Strain along [001] under uniaxial stress required for a target Fermi velocity in HfTiCN (P4/mmm)

The question is which strain along [001] under uniaxial stress brings the Fermi velocity of HfTiCN (P4/mmm) to 6.54 ×10⁵ m/s, with a tolerance of 0.01 ×10⁵ m/s. It is answered with LDA calculations in Elk 10.4.9. The calculations use geometries relaxed earlier with PBEsol. Results can be obtained for -1.6, -0.8, 0, +0.8 and +1.6 %, and for no setting in between or beyond.

A first run at 0 % yields 6.45 ×10⁵ m/s. The result lies below the target. With only one run the trend is unknown, so −0.8 % is tried next and gives 6.50 ×10⁵ m/s.

A linear estimate based on the last two runs gives roughly −1.44 %. The next run uses −1.6 %, nearest to that, and yields 6.54 ×10⁵ m/s. The result lies close enough to the target of 6.54 ×10⁵ m/s, so no further run is needed.